**Selecting from crystals of space group R-3m a crystal with a wanted Debye temperature**

Task: search 14 crystals of space group R-3m for a Debye temperature of 599.6 K within 30.0 K, running PBEsol in Quantum ESPRESSO 7.5 for one candidate at a time. Below, volume per atom for each candidate, taken from earlier calculations.

| candidate | volume per atom (Å³) |
|---|---|
| MgGeN2 | 9.5 |
| SiSn | 26.6 |
| GaAlN2 | 8.9 |
| Mg2ZnCdO4 | 10.4 |
| K4CdSb2 | 43.0 |
| Zr2TiB6 | 9.6 |
| GeC | 12.3 |
| V2MoB6 | 8.0 |
| YTlS2 | 25.0 |
| Al4InN5 | 9.1 |
| SrHfN2 | 14.0 |
| KLaO2 | 18.2 |
| SrZrN2 | 14.2 |
| ScZr2B6 | 10.0 |

Earlier results for crystals of space group R-3m show that a larger volume per atom mostly goes with a lower Debye temperature. This guides the choice.

1. Calculating YTlS2 first yields a Debye temperature of 252.3 K.
2. Too low, so the next pick has a smaller volume per atom: SrZrN2, 14.2 Å³, giving 598.1 K.

This is the one looked for. It agrees with 599.6 K within the tolerance.